Among 10 crystals that contain calcium, one with a bulk modulus of 106 GPa, within 4 GPa, is sought. Candidates are calculated one at a time with MACE-MPA-0 in MACE. Values of formation energy for the candidates, taken from earlier calculations:

| candidate | formation energy (eV/atom) |
|---|---|
| SrCaMg2O8 (P-1) | −1.93 |
| SrCaFe4As4 (Cmmm) | −0.52 |
| CaBiAsO6 (P312) | −1.71 |
| Ca3ZnO4 (R-3m) | −2.65 |
| CsRbCa2Y2Te6 (Amm2) | −1.35 |
| CaLa2TiO6 (P2_1/c) | −3.46 |
| Ca3TiO5 (I4/mcm) | −3.08 |
| Ca4AsPO (P4/mmm) | −1.73 |
| CsRbCa2Y2Te6 (C2/m) | −1.35 |
| CaEu (WC type) | 0.00 |

Among crystals that contain calcium, those with a higher formation energy have mostly had a lower bulk modulus in earlier results, and the choice of candidates follows this.

First candidate: Ca3ZnO4, giving 117 GPa. This is too high, so a crystal with a higher formation energy comes next: SrCaMg2O8, with −1.93 eV/atom. It gives 108 GPa. The value falls inside the tolerance, so the search stops with this crystal.